Biaxial strain in the (001) plane required for a given strain normal to the plane in NiF2 (P4_2/mnm)

Calculations with PBEsol in GPAW locate the biaxial strain in the (001) plane that brings the strain normal to the plane of NiF2 (P4_2/mnm) to 1.09 %, within 0.20 %. The runs are restricted to -1.6, -0.8, +0.8 and +1.6 %.

At -1.6 % the result is 1.52 %. The value so far is too high. Since a crystal that is stretched in a plane usually gets thinner across it, the next run uses +0.8 %, which gives -0.74 %. A straight line through the last two runs reaches the target at about -1.14 %, and the nearest available setting, -0.8 %, gives 0.75 %. The search finds no suitable setting. Results for -1.6 % and -0.8 %, which are neighbours, bracket 1.09 % without either falling within the tolerance. Interpolating linearly between them gives about -1.15 %, while the closest actual setting is -0.8 %, at 0.75 %.